We look for the pressure that brings the lattice parameter a of TiC (rock salt) to 4.2956 Å, within 0.0030 Å, calculating each setting with PBEsol in VASP 6.6.1. The settings available for the runs are 0, 4, 8 and 12 GPa, and no others.

The first run, at 8 GPa, gives 4.2540 Å.

The current value is too low. From physics, pressure usually shortens the lattice parameters. That points us to 4 GPa, and the run gives 4.2737 Å.

From the last two runs, a linear estimate points to -0.4 GPa. Rounding to the nearest available setting, we run at 0 GPa and obtain 4.2946 Å.

That is within the tolerance, and the search ends after three runs.